This memo records a search for the pressure at which ReMoP2Cl2 (P-6m2) has a density of 7.19 g/cm³, within 0.02 g/cm³, using PBE+D3(BJ) in VASP. The set of permitted settings is 0, 1, 2, 3 and 4 GPa. Runs outside this set are not possible.

Run 1 at 0 GPa: 6.97 g/cm³. Value so far: too low. Known behaviour: pressure raises the density. Next setting: 2 GPa, result 7.18 g/cm³. The result meets the target of 7.19 g/cm³ within tolerance. The search ends after two runs.